Which biaxial strain in the (001) plane gives MgZn2Be2O5 (Cm) the right band gap

At which biaxial strain in the (001) plane does MgZn2Be2O5 (Cm) reach a band gap of 2.269 eV, within 0.004 eV? We answer that by running PBEsol calculations in Quantum ESPRESSO 7.5. Keep in mind that the choices are -3, -1.5, 0, +1.5 and +3 %. We can't do a run at any other setting.

At 0 %, the result is 2.299 eV. The value is above the target, but one run doesn't tell us which way to move. At +3 % we get 2.351 eV. From a straight line through the last two runs, the target should be around -1.7 %. We run at -1.5 %, the nearest available setting, and get 2.284 eV. A straight line through the last two runs hits the target at about -2.5 %. The nearest setting we can use is -3 %, which gives 2.270 eV. That's within the tolerance of the target, so we can stop here.